Among 12 crystals of space group R-3m, one with a band gap of 0.704 eV, within 0.060 eV, is sought. Candidates are calculated one at a time with PBE in GPAW. Earlier calculations provide the formation energy of every candidate, listed below.

<table>
<tr><th>candidate</th><th>formation energy (eV/atom)</th></tr>
<tr><td>Zr5SiN8</td><td>−1.256</td></tr>
<tr><td>CsAgF2</td><td>−1.719</td></tr>
<tr><td>CoCu</td><td>0.139</td></tr>
<tr><td>Cu3AgO2</td><td>−0.322</td></tr>
<tr><td>NaVS2</td><td>−1.040</td></tr>
<tr><td>Ca2PF</td><td>−2.006</td></tr>
<tr><td>K2NaAu3Sb2</td><td>−0.401</td></tr>
<tr><td>Sr2NF</td><td>−1.829</td></tr>
<tr><td>Mn3Fe5Pt2</td><td>0.082</td></tr>
<tr><td>Ca2Cd3Si</td><td>−0.248</td></tr>
<tr><td>SrPbSe2</td><td>−1.297</td></tr>
<tr><td>Al4CuIr</td><td>−0.442</td></tr>
</table>

In earlier results for crystals of space group R-3m, the band gap is mostly smaller where the formation energy is higher. Candidates are chosen accordingly.

Ca2PF comes first and gives 1.152 eV. Since the value is too high, the search moves to a higher formation energy: CsAgF2 (−1.719 eV/atom), giving 1.959 eV. The result for CsAgF2 moved away from the target, against the rule of thumb, so formation energy is not all that counts. The search goes on. Since the value is too high, the search moves to a higher formation energy: K2NaAu3Sb2 (−0.401 eV/atom), giving 0.881 eV. A straight line through the last two results puts the target at a formation energy of about −0.185 eV/atom. Of those left, Ca2Cd3Si comes nearest (−0.248 eV/atom) and gives 0.000 eV. A straight line through the last two points calls for a formation energy of about −0.370 eV/atom. Cu3AgO2, whose formation energy is −0.322 eV/atom, comes nearest and gives 0.694 eV. With the result inside the tolerance of the target, this crystal is the one sought. The search took five runs.